This record follows a search through 11 crystals of the WC type for a minimum optical phonon frequency of 142 cm⁻¹, within 10 cm⁻¹. Each candidate is calculated in turn with PET-OMat-S, using UPET 0.3.1.

Earlier calculations give the mean nearest-neighbour distance for every candidate, as shown in the following table.

| candidate | mean nearest-neighbour distance (Å) |
|---|---|
| WC | 2.21 |
| CoPt | 2.64 |
| HfSe | 2.72 |
| PtTe | 2.83 |
| AlRh | 2.57 |
| TaP | 2.54 |
| ErSc | 3.34 |
| TiSe | 2.61 |
| PtMo | 2.78 |
| CuIr | 2.67 |
| ZrSe | 2.76 |

The choice is guided by what earlier results show for crystals of the WC type: where the mean nearest-neighbour distance is larger, the minimum optical phonon frequency is mostly lower.

We start with CuIr. Its minimum optical phonon frequency is 95 cm⁻¹. Since the value falls short of the target, AlRh was taken next because of its smaller mean nearest-neighbour distance of 2.57 Å. The result is 219 cm⁻¹. From a linear estimate based on the last two results, the target should lie at a mean nearest-neighbour distance of roughly 2.63 Å. We take CoPt, whose mean nearest-neighbour distance of 2.64 Å is nearest, and get 140 cm⁻¹. That matches the target of 142 cm⁻¹, so this crystal is the one sought.